Search over biaxial strain in the (11-20) plane for the target density of Mg2ZnCdO4 (P3m1)

At which biaxial strain in the (11-20) plane does the density of Mg2ZnCdO4 (P3m1) reach 4.34 g/cm³, within 0.01 g/cm³? We answer this with PBE calculations in VASP. We can run calculations only at 0, +1.2, +2.4 and +3.6 %.

Starting at 0 %, the calculation gives 4.51 g/cm³. The current result is too high, and stretching a crystal usually lowers its density. The next run therefore uses +1.2 % and yields 4.45 g/cm³. The last two runs, joined by a straight line, point to roughly +3.4 %. At +3.6 %, the nearest available setting, the result is 4.34 g/cm³. This value falls within the tolerance, and the search concludes.